# Finding a target maximum gap near the Fermi level among bismuth-doped crystals

Question: which of these 9 bismuth-doped crystals reaches a maximum gap near the Fermi level of 3.5 eV, within 0.1 eV? We answer it with r2SCAN in VASP 6.6.1, one candidate per run.

The table below shows the change in volume per atom for each candidate. These values come from earlier calculations.

| candidate | crystal structure | defect | change in volume (%) |
|---|---|---|---|
| Zr3TiO8 | I-42m | Bi-doped, cell of 24 atoms | 2.9 |
| HgCdTe2 | P-4m2 | Bi-doped, cell of 32 atoms | 2.7 |
| PbSe | rock salt | Bi-doped, cell of 32 atoms | -0.3 |
| CaSiO3 | cubic perovskite | Bi-doped, cell of 40 atoms | 9.1 |
| HgZnTe2 | I-42d | Bi-doped, cell of 32 atoms | 0.4 |
| Mg2TiSiO6 | R3 | Bi-doped, cell of 40 atoms | 5.8 |
| Zn4GeSnO8 | F-43m | Bi-doped, cell of 28 atoms | 7.8 |
| Rb2PtCl4 | P4/mmm | Bi-doped, cell of 28 atoms | 2.4 |
| SiGe | Imm2 | Bi-doped, cell of 32 atoms | 2.1 |

Which candidate comes next? For bismuth-doped crystals, earlier results help. A larger change in volume per atom there mostly means a larger maximum gap near the Fermi level.

First we calculate Bi-doped SiGe. Its maximum gap near the Fermi level is 0.2 eV. The result is too low. Next comes a crystal with a larger change in volume per atom. We take Bi-doped CaSiO3 (9.1 %) and get 3.5 eV. The search ends here, after two runs. This is the crystal we looked for.